Which shear strain between [110] and [001] gives InP (zinc blende) the minimum direct gap I want

To find the shear strain between [110] and [001] at which the minimum direct gap of InP (zinc blende) comes to 0.989 eV, give or take 0.007 eV, I did a series of G0W0@PBE runs in ABINIT. The crystal structures were relaxed with PBE before these calculations. Runs are possible at 0, +1.2, +2.4 and +3.6 % and at no other settings.

I began with 0 % and got 1.022 eV.

The next run uses +1.2 % and gives 0.987 eV. I chose it because the first run, made at the extreme setting, gave a result that was too high, so only settings on one side were left. This lies within the tolerance, which ends the search after two runs.